The target is a Debye temperature of 422.43 K, with a tolerance of 10.00 K. There are 10 crystals that contain tantalum to choose from. We calculate them one at a time, with PET-OMAD-S in UPET. Before starting, look at the mean atomic mass. The table gives it for all candidates.

| candidate | mean atomic mass (u) |
|---|---|
| TaCu3Se4 (P-43m) | 86 |
| Hf3TaB8 (P6/mmm) | 67 |
| TaNbRu6 (P4/mmm) | 110 |
| Zr2TaC3 (I4/mmm) | 67 |
| K2TaAsO6 (Fm-3m) | 43 |
| TaC (zinc blende) | 96 |
| TaC (WC type) | 96 |
| TaW7 (Im-3m) | 183 |
| TaNb3V2C6 (C2/m) | 53 |
| TaNb3N4 (P3m1) | 64 |

Here is a useful pattern from earlier results. Among crystals that contain tantalum, the Debye temperature is mostly lower when the mean atomic mass is higher. This guides the search.

The first candidate is Zr2TaC3. Its Debye temperature comes out as 598.80 K.

The result is above what we want. We turn to TaNbRu6, which has a higher mean atomic mass of 110 u. Its calculation gives 423.22 K.

Here we have found the crystal we were looking for. No more candidates need checking.